I looked for the biaxial strain in the (001) plane that brings the mean nearest-neighbour distance of CdHgO2 (P4/mmm) to 2.388 Å, within 0.004 Å, using PBE in GPAW. We can only run at 0, +0.8, +1.6 and +2.4 %, which means the closest match among those is the best we can report.

The first run, at +2.4 %, gives 2.344 Å.

Since the first run used an extreme setting and its value was too low, the search can only move one way from there. The next run, with +1.6 %, gave 2.365 Å.

From the last two runs, a linear estimate gives about +0.72 %. The next run is at +0.8 %, the closest setting available, and it gives 2.389 Å.

This one is inside the tolerance, which ends the search.

Below is the full list of runs, in the same order as they were carried out.

```
strain (%)  mean nearest-neighbour distance (Å)
2.4                                       2.344
1.6                                       2.365
0.8                                       2.389
```